The task is to find the biaxial strain in the (11-20) plane that brings the minimum direct gap of LiAlO2 (R-3m) to 5.94 eV, within 0.02 eV, with PBE calculations in CP2K 2026.2. No settings other than -0.8, 0, +0.8 and +1.6 % were accessible to the calculations.

The initial run at 0 % yields 6.27 eV.

The value exceeds the target, and the way to go is not yet known. A run at +1.6 % gives 5.95 eV. This falls within the tolerance, which concludes the search.